# Locating the biaxial strain in the (001) plane that gives W2MoSe3S3 (Cm) a chosen mean nearest-neighbour distance

The aim is to find the biaxial strain in the (001) plane at which the mean nearest-neighbour distance of W2MoSe3S3 (Cm) reaches 2.4563 Å, to within 0.0009 Å. Calculations with PBE+D3(BJ) in VASP 6.6.1 are used for this. Runs can be performed only at -1.5, -0.75, 0, +0.75 and +1.5 %.

First run: 2.4474 Å at 0 %. Because stretching a crystal usually moves its atoms apart, a value that is too low points towards +0.75 %. That setting yields 2.4520 Å. From the last two runs, a linear estimate places the target at roughly +1.45 %. The run at +1.5 %, the nearest setting, yields 2.4568 Å. That meets the target of 2.4563 Å within the tolerance, and the search stops after three runs.